The aim is to find the strain along [001] under uniaxial stress at which Si3GeSn2 (Imm2) has a mean nearest-neighbour distance of 2.4857 Å (tolerance 0.0005 Å). Calculations were run with r2SCAN in GPAW. The available settings are limited to -1.6, -0.8, 0, +0.8 and +1.6 %.

Run 1 is at 0 % and gives 2.4827 Å. It is known that stretching a crystal usually moves its atoms apart. As the value at this point was too low, +0.8 % was chosen next and returned 2.4854 Å. As this is close enough to the target of 2.4857 Å, no further runs were needed.